The task is to find which of 11 crystals of three elements has a band gap of 4.47 eV, within 0.10 eV. The band gap is calculated for one candidate at a time, with AM05 in Quantum ESPRESSO.

The mean atomic mass is known for all candidates. The table lists it.

| candidate | structure | mean atomic mass (u) |
|---|---|---|
| In4As3P | P-4m2 | 89.4 |
| SrHF | half-Heusler | 35.9 |
| TiAl2Ag | P-6m2 | 52.4 |
| Y2SO2 | P-3m1 | 48.4 |
| Mg3ZnO4 | Pmmm | 25.3 |
| CaCdPt2 | Heusler | 135.7 |
| VFeBi | half-Heusler | 105.3 |
| InAuO | P4/mmm | 109.3 |
| Ca2SbI | P3m1 | 82.2 |
| Rb2PtC2 | P-3m1 | 78.0 |
| Ta6AuSb | Pm-3 | 175.6 |

Among crystals of three elements, a higher mean atomic mass mostly goes with a smaller band gap. The search uses this to pick candidates.

Candidate 1 is Ca2SbI, with a band gap of 1.64 eV. The target is higher than this. A lower mean atomic mass is needed. SrHF, with 35.9 u, yields 4.53 eV. The result matches the target of 4.47 eV within the tolerance. The search ends with this crystal.